This entry determines the biaxial strain in the (0001) plane at which the strain normal to the plane of Si2Ge3 (R-3m) reaches -0.39 %, within 0.10 %, using PBEsol calculations in VASP. Of all possible settings, only -2.4, -1.2, +1.2 and +2.4 % are covered by calculations.

The search begins at +2.4 %, with a result of -0.89 %.

It is known that a crystal that is stretched in a plane usually gets thinner across it. With the current value too low, the next run uses +1.2 % and yields -0.46 %. With -0.46 % at +1.2 %, the -0.39 % target is reached after two runs.